At which strain along the line at right angles to a shortest lattice vector under uniaxial stress does the band gap of InB2N3 (single layer) come to 3.286 eV? The tolerance is 0.007 eV. To answer this, I ran LDA calculations in ABINIT. Results can be computed for 0, +0.75, +1.5 and +3 %, but not for any other setting.

A first run is made at 0 %. It gives 3.358 eV. A value above the target at the end of the range leaves only one direction open. The run with +0.75 % comes next and gives 3.323 eV.

A linear estimate from the last two runs puts the target near +1.54 %. The closest setting I can use is +1.5 %. The result there is 3.287 eV. The target of 3.286 eV is met within the tolerance. The search took three runs.

The runs described so far are listed below. The first run is at the top.

| strain (%) | band gap (eV) |
|---|---|
| 0 | 3.358 |
| 0.75 | 3.323 |
| 1.5 | 3.287 |